A Young's modulus to order: picking from crystals that contain phosphorus

Which of 8 crystals that contain phosphorus has a Young's modulus of 89.5 GPa, within 7.0 GPa? To find out, the Young's modulus is calculated with PET-OMAD-S in UPET 0.3.1, one candidate at a time.

Each candidate's formation energy has been calculated before. The values are as follows.

| candidate | formation energy (eV/atom) |
|---|---|
| AlIn4As3P2 (Cm) | -0.247 |
| Al8AsP7 (Cm) | -0.280 |
| Y4Sb2AsP (P2/m) | -1.405 |
| Ga2SbP (P3m1) | -0.187 |
| Al5Ga3As4P4 (Cm) | -0.233 |
| TaNbWP3 (Cm) | -0.877 |
| Ta2AsP (Pc) | -0.797 |
| GaInSbP3 (P3m1) | 0.052 |

Among crystals that contain phosphorus, a higher formation energy has mostly gone with a lower Young's modulus in earlier results, and the search uses this to pick candidates.

First up is GaInSbP3, which gives 39.5 GPa. Since the result is too low, the search turns to Al5Ga3As4P4, whose formation energy is lower at -0.233 eV/atom. Its result is 86.7 GPa. The value lies within the tolerance, which makes this crystal the answer to the search.